The question is at which biaxial strain in the (110) plane the band gap of GaAlAs2 (P-4m2) reaches 0.93 eV, within 0.01 eV. I answered it with PBE calculations in the unnamed plane-wave code. For reference, the setup only allows runs at -3, -1.5, 0, +1.5 and +3 %.

First run: 0 %, giving 0.86 eV. Too low. With only one point it isn't clear which way to move, so I tried +1.5 % next and got 0.67 eV. Since the step went the wrong way, I tried −1.5 % on the other side instead, which gives 0.90 eV. Still not there, though the change went the right way. The next run, at −3 %, gives 0.92 eV. Good enough, as it's inside the tolerance, and the search ends there.

All of the runs mentioned so far are collected here, oldest first:

```
strain (%),band gap (eV)
0,0.86
1.5,0.67
-1.5,0.90
-3,0.92
```